Which of 16 crystals that contain thallium has a density of 3.90 g/cm³, within 0.40 g/cm³? The density is determined for one candidate at a time with VASP using PBEsol. The mean atomic mass of every candidate is already known and is listed in the following table.

```
candidate                  mean atomic mass (u)
Tl2SnS4 (C2/m)                             93.7
Al6InTlB2BiN9 (P1)                         41.9
LaTlTe2 (P2_1/m)                          149.6
TlBi2 (P6/mmm)                            207.4
LaTl (CsCl type)                          171.6
LaTlS2 (Pm)                               101.9
TlAu (P4/mmm)                             200.7
ScTlH6 (Fm-3m)                             31.9
TlSn (P4/mmm)                             161.5
Na2GaTlF6 (Fm-3m)                          43.4
TlHO4 (F-43m)                              44.9
CaTlH3 (cubic perovskite)                  49.5
Tl2SbP3 (P-6m2)                           103.9
ScTlH6 (R-3m)                              31.9
TlAu3 (Cu3Au type)                        198.8
TlS (rock salt)                           118.2
```

For crystals that contain thallium, earlier results show that the mean atomic mass and the density mostly rise together, with a higher mean atomic mass usually coinciding with a higher density, and the search made use of this.

Calculated first, TlBi2 has a density of 11.25 g/cm³.

Too high a result leads next to Tl2SnS4, whose mean atomic mass of 93.7 u is lower, and the calculation gives 6.50 g/cm³.

Because the last value is too high, CaTlH3 is chosen next for its lower mean atomic mass of 49.5 u, yielding 5.55 g/cm³.

As the result exceeds the target, the search turns to a crystal with a lower mean atomic mass, namely ScTlH6 (Fm-3m) (31.9 u), and obtains 3.56 g/cm³.

This value matches the target of 3.90 g/cm³ within the tolerance, so this crystal is the one sought.